Calculations with WC in SIESTA were used to find which of 10 crystals of space group C2 has a formation energy of -2.1412 eV/atom, within 0.0800 eV/atom. We calculated one candidate at a time.

The table below lists the mean nearest-neighbour distance of each candidate, taken from earlier calculations.

```
candidate      mean nearest-neighbour distance (Å)
BiSbSe3                                      2.766
ScInGe2O7                                    1.838
NiCu                                         2.462
MgSc4HfIn2O12                                2.000
In2Cu2Se3S                                   2.390
Al3GaRu2                                     2.572
Ge3SnSe8                                     2.427
Si2SnO6                                      1.675
GeSn3Se8                                     2.512
TaNb3Ge2Se2                                  2.620
```

For crystals of space group C2, earlier results indicate that the formation energy is mostly higher where the mean nearest-neighbour distance is larger. The choice of candidates follows this trend.

We started with In2Cu2Se3S, which gave -0.4046 eV/atom.

To lower the result, the next candidate needed a smaller mean nearest-neighbour distance. ScInGe2O7, with 1.838 Å, gave -2.1660 eV/atom.

It is therefore the crystal that was looked for. The search required two runs.